For 14 crystals of the CsCl type that contain palladium, the volume per atom is calculated with PET-OMat-S in UPET, candidate by candidate, until one reaches 18.1 Å³ within 0.2 Å³. The mean atomic mass of each candidate is already known and is listed below.

```
candidate  mean atomic mass (u)
FePd                         81
MgPd                         65
CoPd                         83
TiPd                         77
AlPd                         67
BePd                         58
CuPd                         85
InPd                        111
PdSn                        113
LiPd                         57
MnPd                         81
PdSi                         67
ZrPd                         99
AuPd                        152
```

Among crystals of the CsCl type that contain palladium, a higher mean atomic mass mostly goes with a larger volume per atom, according to earlier results. This guides the choice of candidates.

The first candidate is CoPd, with a volume per atom of 13.4 Å³. Too low. The next candidate, PdSn, has a higher mean atomic mass of 113 u and gives 19.0 Å³. A straight line through the last two results puts the target at a mean atomic mass of about 108 u. Of the remaining candidates, InPd comes nearest, at 111 u, and gives 18.1 Å³. This crystal meets the target of 18.1 Å³, found after three runs.